Calculations with PBE in VASP serve to find the biaxial strain in the (001) plane that brings the in-plane stress of NbAlFe2 (Heusler) to 3.24 GPa, to within 0.60 GPa. Calculations are available only at -1.5, -0.75, +0.75 and +1.5 %, so the answer must be chosen from these settings.

The first run, at -0.75 %, gives -3.31 GPa. Because more stretching needs more tensile stress, a value that is too low calls for a move to +1.5 %. That setting gives 6.16 GPa.

A straight line through the last two runs reaches the target near +0.81 %. The nearest available setting, +0.75 %, gives 3.15 GPa. This meets the target of 3.24 GPa within the tolerance, and no further runs are needed.

The table that follows gives each run in turn, from first to last.

```
strain (%),in-plane stress (GPa)
-0.75,-3.31
1.5,6.16
0.75,3.15
```